# WSeS (Cm): the biaxial strain in the (100) plane required for a given mean nearest-neighbour distance

The question was at which biaxial strain in the (100) plane the mean nearest-neighbour distance of WSeS (Cm) reaches 2.4397 Å, within 0.0010 Å. It was answered by calculations with GFN1-xTB in tblite 0.8.0. Only -1.6, -0.8, 0, +0.8 and +1.6 % are available as settings for these runs.

The first run, at 0 %, gave 2.4492 Å.

The run so far gave a value that is too high, and stretching a crystal usually moves its atoms apart. This points towards -1.6 %, which was run next and gave 2.4397 Å. The target of 2.4397 Å is met within the tolerance, so no further runs were needed.